We want the share of K replaced by Rb at which the density of KH (rock salt) comes to 2.75 g/cm³, give or take 0.06 g/cm³. Calculations with PBEsol in Quantum ESPRESSO 7.5 should tell us. Keep in mind that the calculations can only be done at 0, 25, 50, 75 and 100 %.

Our first run is at 0 %. It comes out at 1.54 g/cm³. Run one was already at the end of the range, and the value was too low. That leaves one direction to go, so the next run used 25 %. Result: 1.88 g/cm³. From the last two runs, a linear estimate lands at about 89 %. The closest setting we can use is 100 %. Result: 2.76 g/cm³. That result is within the tolerance, which wraps up the search after three runs.